The aim is a strain normal to the plane of −0.60 % for Ga4BiAs3 (Pmm2), with a tolerance of 0.10 %. The required biaxial strain in the (001) plane is located by a series of r2SCAN calculations in VASP 6.6.1. The settings considered here are restricted to -1.5, -0.75, +0.75 and +1.5 %.

A first calculation at +1.5 % gives −1.33 %. It is known that a crystal that is stretched in a plane usually gets thinner across it. With the current value too low, the calculation was therefore repeated at +0.75 %, which yielded −0.66 %. The result is therefore sufficiently close to the target of −0.60 %, and no further runs were needed.